### Matching a target elastic constant C11 within a set of crystals of space group I-4m2

Suppose we need a crystal with an elastic constant C11 of 273.3 GPa, within 10.0 GPa, and we have 15 crystals of space group I-4m2 to choose from. The elastic constant C11 is calculated with MACE-MPA-0 in MACE 0.3.16, one candidate at a time. The table below lists the formation energy of all candidates, taken from calculations done earlier.

| candidate | formation energy (eV/atom) |
|---|---|
| Cd5TeSe2S2 | -0.60 |
| GaIn2Bi2P | -0.03 |
| TaAl2Cu | -0.15 |
| Ga5AsP2N2 | -0.23 |
| AlGa2As3 | -0.40 |
| Al3Ga4As6P | -0.43 |
| AlCu2Pt | -0.49 |
| AlGa2P3 | -0.50 |
| ZrHfTiSiO8 | -3.31 |
| TaNbAl2O8 | -2.91 |
| ZrHfSi2S8 | -0.97 |
| BaCoPtAs2 | -0.62 |
| AlGa2Sb3 | -0.17 |
| LaTaGe2O8 | -2.46 |
| NaAlH4 | -0.14 |

A helpful pattern comes from earlier results for crystals of space group I-4m2: when the formation energy is higher, the elastic constant C11 is mostly lower. We use this to decide where to look. The first candidate is AlCu2Pt, and the calculation gives an elastic constant C11 of 210.3 GPa. The result is too low. Following our rule, we turn to ZrHfSi2S8, which has a lower formation energy of -0.97 eV/atom, and obtain 104.2 GPa. With ZrHfSi2S8, the value went the wrong way, so the formation energy cannot be the only thing that counts. The search goes on. To bring the value up toward the target, we pick a crystal with a lower formation energy, namely LaTaGe2O8 with -2.46 eV/atom. It yields 280.3 GPa. With this result we have found the crystal we were after, and no further calculations are needed. In total, the search for 273.3 GPa took three runs.